The question is which uniaxial strain along z brings the pressure of InP (zinc blende) to -1.72 GPa, within 0.10 GPa. Each run uses LDA in the unnamed plane-wave code. Available settings for runs: -3, -2, -1.5, -1, -0.5, +0.5, +1, +1.5, +2, +2.5 and +3 %, and none in between.

A first calculation at -3 % yields 2.30 GPa. It is known that stretching a crystal lowers the pressure in it. With the current value too high, the next setting is -1 %, giving 0.73 GPa. A straight line through the last two runs reaches the target at about +2.12 %. The nearest available setting, +2 %, gives -1.36 GPa. The last two runs, joined by a straight line, point to about +2.52 %. +2.5 % is the closest available and gives -1.67 GPa. That is close enough to -1.72 GPa, within tolerance, so no further run is made.

The table below lists each run in the order it was made.

| strain (%) | pressure (GPa) |
|---|---|
| -3 | 2.30 |
| -1 | 0.73 |
| 2 | -1.36 |
| 2.5 | -1.67 |